Calculations with PET-OMAD-S in UPET 0.3.1 were used to find which of 12 elemental crystals has a maximum zone-centre phonon frequency without LO shift of 475.38 cm⁻¹, within 20.00 cm⁻¹. We calculated one candidate at a time. Previous calculations give the mean nearest-neighbour distance of all candidates. They are summarised in the table that follows.

```
candidate	structure	mean nearest-neighbour distance (Å)
In	P6_3/mmc	3.3012
Ti	P6/mmm	2.6696
As	R-3m	2.5343
Si	R-3	2.3595
Be	hcp	2.2018
Si	Ia-3	2.3393
Te	P3_221	2.9437
Bi	R-3m	3.0783
Nb	Fd-3m	2.8393
Rb	hcp	4.9540
Sb	R-3m	2.9266
Si	I4_1/amd	2.4784
```

Earlier results for elemental crystals show that those with a larger mean nearest-neighbour distance mostly have a lower maximum zone-centre phonon frequency without LO shift. This trend guides the choice of candidates.

Sb was calculated first and gave a maximum zone-centre phonon frequency without LO shift of 135.46 cm⁻¹. To raise the result, the next candidate needed a smaller mean nearest-neighbour distance. Be, with 2.2018 Å, gave 701.32 cm⁻¹. From the last two results, a linear estimate puts the target at a mean nearest-neighbour distance of roughly 2.4912 Å. Among those left, Si (I4_1/amd) is nearest with 2.4784 Å. It yielded 341.09 cm⁻¹. Drawing a straight line through the last two results gives a mean nearest-neighbour distance of about 2.3753 Å for the target. We chose Si (R-3), at 2.3595 Å, and obtained 487.98 cm⁻¹. The target was reached with Si (R-3), at 487.98 cm⁻¹.